Calculations with r2SCAN in VASP were run to find the biaxial strain in the (001) plane that brings the volume per atom of InBSb2 (P-4m2) to 25.329 Å³, within 0.060 Å³. Only the following settings are available for the runs: -2, -1, 0, +1 and +2 %.

With the first setting, 0 %, the value is 25.960 Å³.
It is known that stretching a crystal usually gives it more volume. As the current value is too high, the next setting is −2 %, and it gives 25.320 Å³.
With this, the search is complete after two runs.
By interpolation, the value of exactly 25.329 Å³ corresponds to about −1.97 %.